For BaTiO3 (R3m), the aim is a minimum direct gap of 4.708 eV, within 0.020 eV. The biaxial strain in the (0001) plane is varied, and each setting is calculated with G0W0@LDA in ABINIT. The atomic positions and cell shapes had been optimised with PBEsol in advance. Calculations are available only at 0, +1.5, +3 and +4.5 %.

A first run at 0 % gives 4.324 eV. The opening run, at an outermost setting, returned a value below the target. All remaining candidates lie on one side of it. The search continues with +3 %, which gives 4.695 eV. The target of 4.708 eV is thus met within the tolerance. The search ends after two runs.